The aim was to find which of 10 crystals that contain gallium has a minimum direct gap of 1.796 eV to within 0.070 eV. Candidates were calculated one after another with VASP 6.6.1 at the r2SCAN level. The table below summarizes the mean atomic mass of the candidates, which was known prior to the search.

```
candidate           mean atomic mass (u)
Al2GaAs2P (I-4m2)                     51
AlGa5P6 (Cm)                          47
AlGaIn2AsP3 (Amm2)                    62
Y5GaN6 (P-6m2)                        50
GaIn5N6 (R3)                          61
GaIn3O6 (R3)                          51
Al2Ga3InN6 (R3)                       38
Al2Ga5As4P3 (R3m)                     57
AlGaIn6Se8 (Amm2)                     89
K2GaInS4 (I-4)                        49
```

For crystals that contain gallium, earlier results indicate that the minimum direct gap is mostly smaller when the mean atomic mass is higher. This relation was applied in selecting the candidates.

Initially, AlGaIn6Se8 was calculated, and its minimum direct gap was found to be 0.711 eV.

The result lay below the target. Accordingly, a candidate with a lower mean atomic mass was selected, namely AlGaIn2AsP3 (62 u), which gave 1.151 eV.

This result is too low, so a crystal with a lower mean atomic mass was chosen next: Y5GaN6, whose mean atomic mass is 50 u. It gave 1.375 eV.

A crystal with a lower mean atomic mass was required, since the result was too low. For Al2Ga3InN6, with 38 u, the calculation yielded 2.452 eV.

A straight line through the last two results put the target at a mean atomic mass of about 45 u. Of the candidates left, AlGa5P6 came nearest, at 47 u, and gave 1.800 eV.

With this value, the crystal sought was found, and no further candidates were examined.